### Control of the biaxial strain in the (001) plane to set the density of TiIrSi2 (P2_1/m)

For TiIrSi2 (P2_1/m), the biaxial strain in the (001) plane required for a density of 8.63 g/cm³ within 0.01 g/cm³ is located by successive PET-MAD-S 1.6 runs in UPET 0.3.1. Calculations are available only at the following settings: -1, 0, +1 and +2 %.

An initial run at 0 % gives 8.71 g/cm³. It is known that stretching a crystal usually lowers its density. As the value so far is too high, the search moves to +2 %, which gives 8.56 g/cm³. The linear estimate is +1.1 %. The nearest setting, +1 %, is calculated next and gives 8.63 g/cm³. With this result inside the tolerance, the search concludes after three runs.